Among 10 films with (10-10) faces that contain phosphorus, we search for one whose ionisation energy is 5.24 eV within 0.04 eV. The candidates are calculated one by one with PBE, using the unnamed code.

The candidates and their band gap, as known from earlier calculations, are these:

```
candidate	crystal structure	film	band gap (eV)
Ga5InAs3P3(10-10)	P31m	6.0 Å	1.0
Ga6Sb3AsP2(10-10)	P31m	18.7 Å	0.2
In6Sb3AsP2(10-10)	P31m	13.4 Å	0.4
AlP(10-10)	wurtzite	10.1 Å	1.8
Al3In3Sb2AsP3(10-10)	P31m	6.3 Å	0.6
AlGa2In3As3P3(10-10)	P31m	18.5 Å	0.7
GaP(10-10)	wurtzite	13.5 Å	1.4
LiMgP(10-10)	P-62m	11.3 Å	0.6
Al6As5P(10-10)	P31m	12.1 Å	1.6
In6SbAs2P3(10-10)	P31m	6.5 Å	0.9
```

Among films with (10-10) faces that contain phosphorus, a larger band gap mostly goes with a higher ionisation energy, according to earlier results. This guided which candidate to try next.

For LiMgP(10-10), the first candidate, the calculated ionisation energy is 3.77 eV.

The result is below the target. We therefore pick AlP(10-10), whose band gap is larger at 1.8 eV, and obtain 5.70 eV.

Since the value is too high, the next choice is GaP(10-10), with a smaller band gap of 1.4 eV. Its result is 5.24 eV.

This crystal therefore meets the requirement, which completes the search after three runs.